### Matching a target maximum atomic spin moment within a set of films that contain tellurium

We search 12 films that contain tellurium for a crystal with a maximum atomic spin moment of 3.69 μB, accepting deviations up to 0.10 μB. Each candidate is calculated separately with PBE in Quantum ESPRESSO 7.5. For each candidate, the density of states near the Fermi level is already known from previous calculations, as the table shows.

\begin{tabular}{lrrr}
\hline
candidate & crystal structure & film & DOS within 0.2 eV of the Fermi level (states/eV per atom) \\
\hline
CrTe(001) & rock salt & 8.6 Å & 0.367 \\
MnTe2(001) & Pa-3 & 9.6 Å & 0.671 \\
MnFeTe2(10-10) & P-3m1 & 3.6 Å & 0.965 \\
Co3Te4Se2(010) & – & 9 Å, Se at the surface & 0.736 \\
CoTe2(010) & – & 9 Å, Te at the surface & 0.725 \\
Cr3Te4(001) & C2/m & 6.1 Å & 0.807 \\
Fe2TeSe(11-20) & P-6m2 & 8.0 Å & 1.335 \\
Mn2TeS(11-20) & R3m & 6.3 Å & 0.443 \\
CrFeTe2(010) & Imm2 & 11.4 Å & 0.702 \\
CrNiTeSe(11-20) & – & 8 Å, Se at the surface & 0.743 \\
CrNiTe2(010) & Imm2 & 11.4 Å & 0.705 \\
MnTe(10-10) & NiAs type & 11.0 Å & 0.633 \\
\hline
\end{tabular}

Since earlier results for films that contain tellurium show a smaller maximum atomic spin moment mostly accompanying a higher density of states near the Fermi level, this relation serves as a guide in the search.

For Cr3Te4(001), with which the search opens, the result is 2.78 μB. The result is below the target, so we continue with MnTe(10-10), a candidate with a lower density of states near the Fermi level (0.633 states/eV per atom), and obtain 3.93 μB. By a straight line through the last two results, the target lies near a density of states near the Fermi level of 0.669 states/eV per atom. MnTe2(001) comes closest among the rest (0.671 states/eV per atom) and gives 3.62 μB. This lies within the tolerance around the target of 3.69 μB, so this crystal is the one sought, found after three runs.